The aim is to identify which of 8 films with (110) faces that contain antimony has a surface energy of 0.80 J/m² within 0.03 J/m². Candidates are calculated one after another with PET-OMat-S in UPET.

The mean nearest-neighbour distance of each candidate, known from earlier calculations, is listed below.

```
candidate	crystal structure	film	mean nearest-neighbour distance (Å)
IrSbS(110)	Pmn2_1	12.1 Å	2.4400
LaGaSb2(110)	C222_1	12.8 Å	2.8958
MnNi2Sb(110)	Heusler	8.4 Å	2.5285
CoOsSb4(110)	P2/m	11.3 Å	2.5319
TiCoSb(110)	half-Heusler	8.3 Å	2.4195
HoSb(110)	rock salt	4.3 Å	2.9724
VFeSb(110)	half-Heusler	4.0 Å	2.3308
MnSb4(110)	C2/m	11.8 Å	2.6437
```

Earlier results for films with (110) faces that contain antimony show that those with a larger mean nearest-neighbour distance mostly have a lower surface energy. This is used to guide the choice of candidates. For VFeSb(110), the first candidate, the calculated surface energy is 1.53 J/m². This result is above the target, so a crystal with a larger mean nearest-neighbour distance is taken next: MnSb4(110), whose mean nearest-neighbour distance is 2.6437 Å. It gives 0.64 J/m². From the last two results, a linear estimate points to a mean nearest-neighbour distance of roughly 2.5874 Å. Among those left, CoOsSb4(110) is closest with 2.5319 Å. It returns 0.82 J/m². The target is thereby met within the tolerance, and this crystal is taken as the one looked for.